We want to find the pressure at which the density of LaLuMgO4 (Aem2) reaches 7.748 g/cm³, within 0.020 g/cm³. To answer this, we run PBEsol calculations in VASP. The settings open to us are limited to 0, 2, 4 and 6 GPa, so only these can be considered.

We begin at 0 GPa, which gives 7.526 g/cm³.

The result is too low. Physics helps with the next choice here: pressure raises the density. Following this, we move to 4 GPa, which gives 7.742 g/cm³.

This value is close enough to the target, so the search is finished.